To find the biaxial strain in the (010) plane at which Si2GeSn3N8 (Imm2) has a minimum direct gap of 0.84 eV, within 0.01 eV, a series of PBEsol calculations was run in VASP. Only the settings -2.4, -1.6, -0.8 and 0 % were available for the runs.

A first calculation at -1.6 % returns 0.78 eV. As the result is too low and the direction of change is not yet known, we try -2.4 % next and obtain 0.69 eV. A straight line through the last two runs reaches the target at about -1.07 %. The nearest available setting is -0.8 %, which gives 0.84 eV. The value is close enough to the target, and the search ends after three runs.